In this exercise, we look for the pressure at which Zn3Al2Ge3N8 (Cmm2) has a lattice parameter c of 9.0266 Å, to within 0.0080 Å. The calculations use SevenNet-0 in SevenNet. The available runs cover 0, 2.5, 5 and 7.5 GPa, and no other settings.

At 0 GPa, the first calculation gives 9.0865 Å. We move to 5 GPa, since the value so far is too high and pressure usually shortens the lattice parameters. This run gives 8.9741 Å. A linear estimate based on the last two runs points to about 2.7 GPa. We take the nearest available setting, 2.5 GPa, which gives 9.0294 Å. That meets the target of 9.0266 Å within the tolerance, and the search ends.

To keep track, every run mentioned above is listed here in the order in which it was made.

| pressure (GPa) | c (Å) |
|---|---|
| 0 | 9.0865 |
| 5 | 8.9741 |
| 2.5 | 9.0294 |